Among 10 crystals that contain platinum, which reaches a density of 8.9 g/cm³ to within 0.4 g/cm³? Calculations with UPET 0.3.1 at the PET-OMAD-S level, one crystal at a time, decide it.

Listed below is the mean atomic mass of each candidate, already known:

\begin{tabular}{lrr}
\hline
candidate & structure & mean atomic mass (u) \\
\hline
GaPt6Sb & P4/mmm & 170 \\
AlCu2Pt & Heusler & 87 \\
GaPt6As & P4/mmm & 164 \\
Ta2Al5Pt & P4/mmm & 86 \\
In2Cd3Pt3 & Pmm2 & 144 \\
Zn3Pt4Si3 & P2/m & 106 \\
Al2CuPt & P-3m1 & 78 \\
LiPt2 & cubic Laves & 132 \\
GaPt6Bi & P4/mmm & 181 \\
TiPtMo6 & Pm-3 & 102 \\
\hline
\end{tabular}

For crystals that contain platinum, earlier results mostly pair a higher mean atomic mass with a higher density, and this guides the search. First up is GaPt6As: 18.2 g/cm³. Too high. Next is Ta2Al5Pt, with the lower mean atomic mass of 86 u, giving 9.1 g/cm³. The result is within tolerance, so this is the crystal sought, and the search ends after two runs.